## Locating a crystal with a given Fermi velocity among crystals of space group P3m1 that contain copper

Here the search runs over 14 crystals of space group P3m1 that contain copper, seeking a Fermi velocity of 8.7 ×10⁵ m/s within 0.2 ×10⁵ m/s. We compute one candidate at a time, with PBE in CP2K.

As a guide, the following table lists the mean atomic mass of each candidate, which is known beforehand.

| candidate | mean atomic mass (u) |
|---|---|
| InCuPd | 94.93 |
| InCu | 89.18 |
| AlCu | 45.26 |
| NiCuRu | 74.44 |
| GaCuO2 | 41.32 |
| AlNiCu | 49.74 |
| InCuSnBi | 126.51 |
| CuAuSnBi | 147.05 |
| InNiCu | 79.02 |
| InCuAg | 95.41 |
| AlNiCu2 | 53.19 |
| YCuTeO | 74.01 |
| In2CuSn | 102.97 |
| NiCuRu2 | 81.09 |

For crystals of space group P3m1 that contain copper, previous results suggest that the Fermi velocity is mostly higher where the mean atomic mass is higher. The choice is guided by this.

The first candidate is AlCu, with a Fermi velocity of 8.2 ×10⁵ m/s. The result lies below the target. We therefore move to AlNiCu, with a higher mean atomic mass of 49.74 u, and obtain 4.7 ×10⁵ m/s. Here the rule of thumb fails, since AlNiCu moves the result away from the target. We bear in mind that the mean atomic mass is not all that counts and continue. To bring the value up, we pick InCuAg, whose mean atomic mass of 95.41 u is higher. This yields 10.9 ×10⁵ m/s. The linear estimate from the last two results places the target near a mean atomic mass of 79.20 u. The closest remaining candidate is InNiCu, at 79.02 u, which yields 5.7 ×10⁵ m/s. A linear estimate based on the last two results suggests a mean atomic mass of about 88.48 u. We therefore calculate InCu, whose mean atomic mass of 89.18 u is the nearest remaining, and find 8.7 ×10⁵ m/s. So this crystal is the answer, matching 8.7 ×10⁵ m/s closely enough.